Using tblite 0.8.0 at the GFN1-xTB level, we search for the biaxial strain in the (0001) plane at which the band gap of WS2 (P6_3/mmc) equals 1.49 eV within 0.05 eV. Calculations could be carried out only at 0, +1.2, +2.4 and +3.6 %.

An initial calculation at 0 % yields 1.85 eV. A result that is too high at the outermost setting leaves only one direction open. The subsequent run therefore used +2.4 %, for which the value was 1.32 eV. A linear estimate based on the last two runs places the target near +1.6 %. The closest available setting is +1.2 %, which yields 1.59 eV. With the target of 1.49 eV falling between the results for +1.2 % and +2.4 %, and no further setting available between them, the search ends without a result inside the tolerance. The nearest value, 1.59 eV, is obtained for +1.2 %. By linear interpolation, the target would correspond to approximately +1.6 %.